Which of 12 crystals of space group I4_1md has a longitudinal speed of sound of 6.02 km/s, within 0.10 km/s? The longitudinal speed of sound is calculated with r2SCAN in the unnamed plane-wave code, one candidate at a time.

Below, each candidate is listed with its mean atomic mass, which is known beforehand.

```
candidate  mean atomic mass (u)
NbAs                         84
NbP                          62
HfTiO4                       48
Au2BrCl                     127
IrRuO4                       60
TaN                          97
WMoC                         97
TiMoC                        52
TiWN                         82
LaIrGe                      135
NbN                          53
LaAlGe                       80
```

In crystals of space group I4_1md, as earlier results show, the longitudinal speed of sound is mostly lower where the mean atomic mass is higher. This points to which candidate to take.

1. For the first candidate, HfTiO4, the calculation gives 7.28 km/s.
2. To bring the value down, we pick a crystal whose mean atomic mass is higher: NbP, at 62 u. The result is 7.36 km/s.
3. With NbP, the value moved away from the target instead of towards it. This shows that the mean atomic mass does not settle the matter alone, and the search continues. To bring the value down, we pick a crystal whose mean atomic mass is higher: TiWN, at 82 u. The result is 6.32 km/s.
4. The linear estimate from the last two results is a mean atomic mass of about 88 u. Of the crystals left, NbAs, at 84 u, is nearest, and it gives 6.02 km/s.

This is the crystal we were looking for, so the search ends here.